Which biaxial strain in the (110) plane brings Ga2TeS2 (I4_1md) to the target minimum direct gap?

We want the biaxial strain in the (110) plane that brings the minimum direct gap of Ga2TeS2 (I4_1md) to 1.993 eV, allowing 0.006 eV either way. Calculations with LDA in Quantum ESPRESSO 7.5 settle this. All calculations start from structures relaxed with r2SCAN. The workflow supports runs at -0.75, 0, +0.75 and +1.5 % and at no other settings.

To begin with, we calculate at +1.5 % and get 1.875 eV. A first run at the outermost setting gave a value that was too low. The only way to go from there is toward the other end, so we tried 0 % next and got 1.993 eV. That is inside the tolerance for a target of 1.993 eV, so we stop after two runs.